At which biaxial strain in the (001) plane does the strain normal to the plane of SrTi2PbO6 (P4/mmm) come to −0.6 %, within 0.2 %? I used PBE calculations in the unnamed plane-wave code to find out. The answer has to come from runs at -2, -1, +1 and +2 %, as I cannot run at any other setting.

The first run, at −2 %, gives 1.6 %. So far the value is too high. Since a crystal that is stretched in a plane usually gets thinner across it, I moved to +1 %, which gives −0.7 %. This is within the tolerance, so I ended the search here. An interpolation between the runs gives about +0.87 % for exactly −0.6 %.